Among 8 crystals that contain sulfur, one with an elastic constant C13 of 15.93 GPa, within 0.40 GPa, was sought. Candidates were calculated one after another with PET-OMat-S, using UPET. Values of mean nearest-neighbour distance from earlier calculations were available for all candidates and are given below.

```
candidate   structure  mean nearest-neighbour distance (Å)
TiCdCu2S4       I-42m                                 2.34
MgPbS2           P3m1                                 2.57
Be3CdSe2S2        R3m                                 2.20
Zn8Te3SeS4       P3m1                                 2.43
Cd4HgSe4S         R3m                                 2.66
Cd3SnTe2S2     P4/mmm                                 2.88
Hg4As2S        P4/mmm                                 2.78
SnPb3Te2S2     P4/mmm                                 3.12
```

Earlier results for crystals that contain sulfur showed that those with a larger mean nearest-neighbour distance mostly had a lower elastic constant C13, and this guided the choice of candidates.

Cd4HgSe4S was calculated first. Its elastic constant C13 was 30.30 GPa.

Too high. The search moved to a larger mean nearest-neighbour distance and chose SnPb3Te2S2, at 3.12 Å, which gave 15.79 GPa.

With this result the crystal sought was found, and no further candidates were calculated.